This memo describes a search for the pressure at which TaCrC2 (P-6m2) has a density of 9.49 g/cm³, within 0.03 g/cm³. Each run is a calculation with PBE in Quantum ESPRESSO. Runs are possible at 0, 5, 10 and 20 GPa and at no other setting.

A first run at 0 GPa gives 9.13 g/cm³.

With the result too low, the choice of the next setting follows from the fact that pressure raises the density. Running 10 GPa gives 9.48 g/cm³.

This is within the tolerance, so the search ends here after two runs.